At what strain along [1-100] under uniaxial stress does the band gap of SiC (wurtzite) reach 1.981 eV, within 0.020 eV? To be settled by LDA calculations in FLEUR MaX-R8.1. Before these runs the structures were relaxed with a different method, PBE. Only -3, -2, -1 and 0 % can be run, and nothing else is available.

The first calculation, at 0 %, comes out at 2.184 eV. An end setting was used first and its value is too high. Only one side is left to search, and −1 % comes next, with 2.086 eV. From a linear estimate the target lies at about −2.1 %. The run at −2 %, as near as is available, gives 1.983 eV. This is close enough to 1.981 eV, so the search ends here, after three runs.